### The effective hole mass of RbKIBr (P4/mmm) as a function of biaxial strain in the (001) plane

We seek the biaxial strain in the (001) plane that brings the effective hole mass of RbKIBr (P4/mmm) to 1.657 mₑ. The tolerance is 0.007 mₑ. Calculations use revPBE+D3 in GPAW 26.7.0. Calculations are available only at 0, +1.2, +2.4 and +3.6 %.

Run one uses +1.2 % and gives 1.555 mₑ. This falls short of the target. A single run gives no direction. At 0 %, the result is 1.505 mₑ. Drawing a straight line through the last two results points to about +3.6 %. At the nearest setting, +3.6 %, the result is 1.654 mₑ. The tolerance is met, and the search ends here.

All runs described above are listed below in order.

| strain (%) | hole mass (mₑ) |
|---|---|
| 1.2 | 1.555 |
| 0 | 1.505 |
| 3.6 | 1.654 |